Among 13 films that contain phosphorus, we looked for one with an electron affinity of 3.95 eV, allowing 0.05 eV, and evaluated the candidates one by one with PBE in GPAW.

The table below lists the mean nearest-neighbour distance of each candidate, as known from earlier calculations.

```
candidate            crystal structure                    film  mean nearest-neighbour distance (Å)
InP(110)                   zinc blende                  12.6 Å                                 2.55
In2SbP(11-20)                      R3m                   8.9 Å                                 2.63
In5As2P3(100)                     Imm2                   4.3 Å                                 2.54
InBP2(11-20)                       R3m                   3.7 Å                                 2.05
YPbPSe(110)                     P4/mmm                   5.9 Å                                 2.80
YInP2(11-20)                      R-3m                   8.0 Å                                 2.62
AlIn2As2P(11-20)                  P3m1                   8.4 Å                                 2.51
Al2GaP3(100)                     I-4m2                   7.7 Å                                 2.36
Zn2Si2BiAsP2(11-20)                  –  8 Å, Bi at the surface                                 2.38
Al4SbAsP2(010)                      Cm                  10.1 Å                                 2.41
Sr3Ca6BiAs2P3(110)                   –  9 Å, As at the surface                                 2.89
Na3P(0001)                    P6_3/mmc                   4.4 Å                                 2.89
Al3As2P(110)                         –  12 Å, P at the surface                                 2.41
```

Since films that contain phosphorus with a larger mean nearest-neighbour distance have mostly shown a smaller electron affinity in earlier results, the candidates are chosen with this in mind. A first calculation for Na3P(0001) yields an electron affinity of 2.14 eV. This is too low, so we turned to a crystal with a smaller mean nearest-neighbour distance: Al2GaP3(100), whose mean nearest-neighbour distance is 2.36 Å, gives 4.26 eV. Too high, so a larger mean nearest-neighbour distance was needed next. AlIn2As2P(11-20), with a mean nearest-neighbour distance of 2.51 Å, yields 3.95 eV. With this the target of 3.95 eV is met within the tolerance, and this crystal is the answer.